Among 11 crystals of four elements, we seek one whose maximum zone-centre phonon frequency without LO shift equals 216 cm⁻¹ within 20 cm⁻¹. The maximum zone-centre phonon frequency without LO shift is computed with WC in SIESTA 5.4.2, for a single candidate per run.

The following table gives the known mean atomic mass of the candidates.

| candidate | mean atomic mass (u) |
|---|---|
| KLiNb2O6 (R3) | 32.78 |
| TaMnAlCo (F-43m) | 80.45 |
| Ba2CaB2O6 (R-3m) | 39.30 |
| TiVCN (P4/mmm) | 31.21 |
| Ba2TiPbO6 (Fm-3m) | 62.57 |
| AlFeBi2O6 (R3) | 59.68 |
| BaSrPb2O6 (Fm-3m) | 73.53 |
| NaLiAu2Se2 (P4mm) | 96.97 |
| InCuNF (P3m1) | 52.84 |
| Sr2NbPbO6 (P4/mmm) | 57.13 |
| MgZnTeSe (Pmm2) | 74.06 |

To guide the choice, we rely on a trend seen in earlier results for crystals of four elements: where the mean atomic mass is higher, the maximum zone-centre phonon frequency without LO shift is mostly lower.

The first calculation, for Sr2NbPbO6, gives 741 cm⁻¹. Too high. The next candidate should have a higher mean atomic mass, so we take NaLiAu2Se2, whose mean atomic mass is 96.97 u. Result: 219 cm⁻¹. That meets the target of 216 cm⁻¹, so the search stops with this crystal.